The goal is the biaxial strain in the (001) plane at which SrTiO3 (cubic perovskite) has a strain normal to the plane of -0.6 %, to within 0.1 %. Each run uses LDA in VASP. The choice of setting is limited to -1.6, -0.8, +0.8 and +1.6 %.

A first calculation at +1.6 % gives -0.9 %. The result is too low, and a crystal that is stretched in a plane usually gets thinner across it. So -0.8 % is the next setting. It yields 0.5 %. A straight line through the last two runs reaches the target near +1.09 %. The nearest available setting is +0.8 %, which gives -0.4 %. Result of the search: no setting fits. -0.6 % sits between the values for the neighbours +0.8 % and +1.6 %, and both are too far off. The nearer is +0.8 %, at -0.4 %. Joining the two results by a straight line gives about +1.12 %.